I search 9 crystals of space group I-42m for a band gap of 1.69 eV ± 0.09 eV, calculating one candidate after another with PBEsol in GPAW.

For each candidate, the mean nearest-neighbour distance is already known from earlier calculations:

```
candidate   mean nearest-neighbour distance (Å)
InCd2CuS4                                2.3744
NaTi2BiO6                                2.0518
Ag3AsSe4                                 2.4725
Cu2HgGeTe4                               2.5872
Ba6SiGeO10                               2.1446
CoCu2SnSe4                               2.3745
Hf3SnS8                                  2.4802
Cu2HgSnS4                                2.3403
Zn2AlCuS4                                2.2847
```

For crystals of space group I-42m, earlier results show mean nearest-neighbour distance and band gap mostly moving in opposite directions: a larger mean nearest-neighbour distance usually means a smaller band gap. I pick candidates accordingly.

1. I start with InCd2CuS4, which gives 0.26 eV.
2. Below the target, so the next candidate should have a smaller mean nearest-neighbour distance. Ba6SiGeO10, at 2.1446 Å, gives 3.10 eV.
3. The linear estimate from the last two runs is a mean nearest-neighbour distance near 2.2587 Å. The closest remaining candidate is Zn2AlCuS4, at 2.2847 Å. It gives 1.69 eV.

This is the crystal I was looking for, so the search ends here.